Which strain along [0001] under uniaxial stress gives Ti5Al2C3 (R-3m) the wanted transverse strain

Aim: find the strain along [0001] under uniaxial stress at which Ti5Al2C3 (R-3m) has a transverse strain of 0.193 %, within 0.020 %. Calculations with PET-MAD-S 1.6 in UPET 0.3.1. Settings that can be run are limited to -1, -0.5, +0.5 and +1 %.

Run 1, at +0.5 %, gives -0.096 %. Current value: too low. Since a crystal that is stretched in one direction usually shrinks across it, the next setting is -0.5 %. Result: 0.102 %. From a linear estimate through the last two points, the target lies at about -0.96 %. The nearest setting available is -1 %, which gives 0.204 %. The target was 0.193 %, and this result is within tolerance. Done.